Goal: a volume per atom of 21.505 Å³ for Si2GeSn (Cm), within 0.300 Å³, by tuning the share of Ge replaced by C. Calculations: PBEsol in GPAW. For this, I am restricted to runs at 0, 33.3, 66.7 and 100 %.

Starting at 66.7 %, I get 18.456 Å³.
The value is below the target. To find out which way to move, I ran 100 %, which gives 17.053 Å³.
Wrong direction. Next is 0 %, on the other side, which gives 23.812 Å³.
A straight line through the last two runs reaches the target at about 34 %. The nearest setting available is 33.3 %, which gives 21.611 Å³.
That matches 21.505 Å³ within tolerance. Done.